The task is to find the strain along [010] under uniaxial stress that brings the transverse strain of CdAg2SiSe2S2 (C2) to -0.7 % within 0.1 %. I use r2SCAN in VASP for each run. Runs are only possible at -1.6, -0.8, +0.8 and +1.6 %.

The first run, at -1.6 %, gives 0.7 %. The result is too high. I know that a crystal that is stretched in one direction usually shrinks across it, so the next setting is +0.8 %. It gives -0.3 %. The straight line through the last two runs crosses the target at about +1.76 %. I therefore calculate at +1.6 %, the nearest setting, which yields -0.7 %. That is close enough to the target of -0.7 %, and I stop.